Which of the crystals with the half-Heusler structure has the wanted lattice parameter a

Target: a lattice parameter a of 6.2431 Å, within 0.0600 Å, among 11 crystals with the half-Heusler structure. Candidates are computed in turn with SevenNet-0 in SevenNet. The mean atomic mass of each candidate is already known:

| candidate | mean atomic mass (u) |
|---|---|
| CoSiGe | 53 |
| CoNiSi | 49 |
| NiGeAs | 69 |
| NiSiAs | 54 |
| MnPtSb | 124 |
| LuAuSn | 164 |
| HfPdSn | 135 |
| AgHgO | 108 |
| KInPd | 87 |
| KInPt | 116 |
| VNiSi | 46 |

The choice is guided by earlier results for crystals with the half-Heusler structure: a higher mean atomic mass has mostly come with a larger lattice parameter a. CoNiSi comes first. Its lattice parameter a is 5.3268 Å. Since the result falls short of the target, the next candidate is chosen with a higher mean atomic mass. This is AgHgO, with a mean atomic mass of 108 u, and its calculation yields 5.8834 Å. Linear estimate: a mean atomic mass of about 146 u. Nearest remaining candidate HfPdSn (135 u), result 6.5645 Å. A straight line through the two latest results reaches the target at a mean atomic mass of about 122 u. Next is MnPtSb, the closest left at 124 u, giving 6.2341 Å. The result for MnPtSb, 6.2341 Å, lies close enough to 6.2431 Å. This took four runs.